Which of the films that contain zinc has the wanted work function

Goal: a work function of 5.1 eV, within 0.1 eV. Candidates: 12 films that contain zinc. Method: PBE in VASP, one candidate per run.

Earlier calculations provide the mean nearest-neighbour distance. The table shows it for each candidate.

| candidate | crystal structure | film | mean nearest-neighbour distance (Å) |
|---|---|---|---|
| Zn2CrTe3(010) | Imm2 | 19.8 Å | 2.656 |
| Li2Zn(11-20) | R3m | 7.1 Å | 2.667 |
| ZnCo(10-10) | NiAs type | 6.8 Å | 2.453 |
| ZrNbZn2(010) | Amm2 | 4.7 Å | 2.610 |
| ZnPtSn2(10-10) | P-3m1 | 11.4 Å | 2.668 |
| Ti2Zn(110) | I4/mmm | 6.4 Å | 2.699 |
| ZnCuS2(010) | Pmc2_1 | 6.5 Å | 2.252 |
| ZnGeN2(10-10) | R-3m | 4.3 Å | 1.903 |
| ZnIn2(101) | I4/mcm | 8.7 Å | 2.878 |
| MnZn3(0001) | P6_3/mmc | 4.3 Å | 2.605 |
| MgZn(100) | Pmmn | 6.2 Å | 2.737 |
| ZnPd2(010) | Pnma | 6.3 Å | 2.572 |

Earlier results for films that contain zinc help here. In these, the work function is mostly smaller when the mean nearest-neighbour distance is larger.

First candidate: Ti2Zn(110). Result: 4.2 eV.

Below the target. The next candidate, ZnCo(10-10), has a smaller mean nearest-neighbour distance of 2.453 Å. It gives 4.5 eV.

A linear estimate from the last two results gives a mean nearest-neighbour distance of about 1.961 Å. The closest remaining candidate is ZnGeN2(10-10) (1.903 Å). Its result is 5.1 eV.

This crystal fits. The search stops here.